Among 10 films with (010) faces, one is to be found whose minimum direct gap equals 1.113 eV within a tolerance of 0.070 eV. The candidates are calculated one after another, with PBE in the unnamed code. The following values of the mean nearest-neighbour distance are available from earlier calculations.

```
candidate	crystal structure	film	mean nearest-neighbour distance (Å)
AlTlAsP(010)	Pm	18.7 Å	2.4674
Sc2InN3(010)	Immm	9.2 Å	2.2310
GaIn5As6(010)	Cm	19.5 Å	2.5983
ScAl2InO6(010)	P2_1/c	10.3 Å	1.8533
Zr2SO3(010)	–	10 Å, S at the surface	2.1829
SiO2(010)	Pna2_1	17.8 Å	1.6103
Mg2ZnCdO4(010)	Cm	6.7 Å	1.9579
Zr2SeO3(010)	–	10 Å, Se at the surface	2.2158
Zn4Te2SeS(010)	Cm	10.4 Å	2.4358
Ga4SbAs2P(010)	Cm	10.3 Å	2.4477
```

Earlier results for films with (010) faces show a tendency for a larger mean nearest-neighbour distance to go with a smaller minimum direct gap, and this tendency guides the search.

The first candidate chosen is SiO2(010). Its minimum direct gap is calculated as 3.818 eV.

A value above the target calls for a crystal with a larger mean nearest-neighbour distance. The choice falls on AlTlAsP(010) (2.4674 Å), which yields 0.640 eV.

Drawing a straight line through the two most recent results places the target near a mean nearest-neighbour distance of 2.3398 Å. The candidate closest to this is Zn4Te2SeS(010) (2.4358 Å), which yields 1.747 eV.

The value lies above the target. A candidate with a larger mean nearest-neighbour distance is therefore needed, and Ga4SbAs2P(010), with 2.4477 Å, is calculated, giving 0.788 eV.

On the basis of the results obtained and the rule used to guide the search, the required crystal is expected to have a mean nearest-neighbour distance between 2.4358 Å and 2.4477 Å. None of the candidates not yet calculated falls within this interval. The closest value found is that of Ga4SbAs2P(010), 0.788 eV, and the search is therefore ended after four runs.